At which biaxial strain in the (0001) plane does the mean nearest-neighbour distance of Si4SnC (P3m1) come to 2.1895 Å, within 0.0005 Å? We answer this with PBEsol calculations in GPAW 26.7.0. We can only run the calculation at -1.6, -0.8, 0, +0.8 and +1.6 %.

At 0 %, the first run gives 2.1862 Å.
With the value too low at this point, the physics helps: stretching a crystal usually moves its atoms apart. Following that, the next setting is +0.8 %, which gave 2.1896 Å.
We have our answer: +0.8 %, with a result of 2.1896 Å. That took two runs.
If we interpolate between the runs, the value of exactly 2.1895 Å lies at about +0.776 %.